# Target formation energy: candidates among crystals that contain hafnium

The aim is to find, among 12 crystals that contain hafnium, one with a formation energy of -0.351 eV/atom to within 0.040 eV/atom. Each candidate is calculated in turn with PBEsol in Quantum ESPRESSO.

The table lists the mean nearest-neighbour distance for each candidate, taken from earlier calculations.

```
candidate     structure  mean nearest-neighbour distance (Å)
HfFe2       cubic Laves                               2.5760
HfMo2N3           P-3m1                               2.1827
HfNb2N3           P-3m1                               2.2064
Zr2Hf3SnO2           C2                               2.2207
HfAlTlAs2         P-4m2                               2.7247
Hf2NbCN2           Immm                               2.2256
BaHfN2           P4/nmm                               2.2213
HfPd          CsCl type                               2.8434
Hf3C2N             Immm                               2.2806
HfTiGe2           P-6m2                               2.7381
HfNbCN           I4_1md                               2.2106
HfTi2Pb3O9       P4/mmm                               2.1243
```

In earlier results for crystals that contain hafnium, the mean nearest-neighbour distance and the formation energy mostly rose together, with a larger mean nearest-neighbour distance matching a higher formation energy. This informs which candidate comes next. The calculation for HfAlTlAs2, the first candidate, yields a formation energy of -0.158 eV/atom. The result exceeds the target. We move to a smaller mean nearest-neighbour distance and take Hf3C2N (2.2806 Å), which yields -1.395 eV/atom. The straight line through the last two results reaches the target at a mean nearest-neighbour distance of about 2.6554 Å. Next is HfFe2, whose mean nearest-neighbour distance of 2.5760 Å is nearest, and the result is -0.369 eV/atom. The result is close enough to -0.351 eV/atom, and this crystal completes the search.